This section looks for a shear modulus of 36.12 GPa, within 3.00 GPa, among 13 crystals that contain oxygen. We compute the shear modulus of each candidate separately, with SevenNet-l3i5 in SevenNet.

The table below gives the formation energy of every candidate. These values come from earlier calculations.

| candidate | structure | formation energy (eV/atom) |
|---|---|---|
| NbGaO4 | P2_1/c | -2.04 |
| Ba2NbInO6 | P4/mmm | -2.50 |
| ZrHfGe2O8 | I-4m2 | -2.55 |
| MgCd3O4 | Pm-3m | -1.34 |
| Lu3GaO6 | R-3 | -3.23 |
| NaNb2AgO6 | R3 | -2.09 |
| MgScGaO4 | R3m | -2.68 |
| HgSiSnO | R3m | -0.12 |
| K2NbSbO6 | Amm2 | -1.99 |
| SrCaHf2O6 | Amm2 | -3.36 |
| AlGa3O6 | R3 | -2.11 |
| Mg2Zn2CdO5 | R3m | -1.79 |
| Ca2AuO3 | C2/m | -1.94 |

Among crystals that contain oxygen, earlier results link a higher formation energy to a lower shear modulus in most cases. This guides the search.

The first candidate is MgScGaO4. Its shear modulus comes out at 62.86 GPa. The value exceeds the target. A higher formation energy is called for. Mg2Zn2CdO5 has -1.79 eV/atom and gives 34.42 GPa. This is the crystal that was looked for. The search took two runs.